### How the share of Al replaced by B sets the band gap of AlN (wurtzite)

Our target is a band gap of 4.8 eV for AlN (wurtzite), within 0.1 eV, and the setting to vary is the share of Al replaced by B. Each run is an LDA calculation in SIESTA 5.4.2. Before any of these values were calculated, the structures were relaxed using PBEsol. The calculations can only be run at a fixed set of settings, however: 0, 33.3, 66.7, 83.3 and 100 %.

A first calculation at 0 % comes out at 4.4 eV. The search began at an extreme setting, and the result came out too low. That leaves settings on one side only. Trying 66.7 % next gives 4.8 eV. That lies within the tolerance, and no further runs are needed.